Our goal is a density of 8.256 g/cm³ for MnCo (CsCl type), within 0.006 g/cm³, and the setting we can change is the strain along [001] under uniaxial stress. We find it by running MS1 calculations in VASP. To answer this, we work with a short list of settings: 0, +1.5, +3 and +4.5 %. No other settings can be used for the runs.

Our first calculation is at 0 %, and the result is 8.305 g/cm³.

At this point the result is too high. Here a basic fact helps us: stretching a crystal usually lowers its density. Following it, we choose +3 % for the next run and obtain 8.227 g/cm³.

If we draw a straight line through the last two results, it meets the target at roughly +1.9 %. We take the closest available setting, +1.5 %, and get 8.259 g/cm³.

This is close enough to the target of 8.256 g/cm³, so the search ends after three runs.